The aim is to find the biaxial strain in the (0001) plane at which LaCuO2 (R-3m) has a minimum direct gap of 2.951 eV, within 0.020 eV. The minimum direct gap is calculated with PBEsol+U in VASP. The available settings are limited to -2.4, -1.2, 0, +1.2 and +2.4 %.

The first run, at 0 %, gives 3.106 eV. Being above the target, this result alone does not show which way to move. A run at +1.2 % gives 3.023 eV. The last two runs, joined by a straight line, point to about +2.2 %. At +2.4 %, the nearest available setting, the result is 2.939 eV. The target value 2.951 eV is reached within the tolerance, which ends the search.

The complete sequence of runs described above is given in the following table.

```
strain (%),minimum direct gap (eV)
0,3.106
1.2,3.023
2.4,2.939
```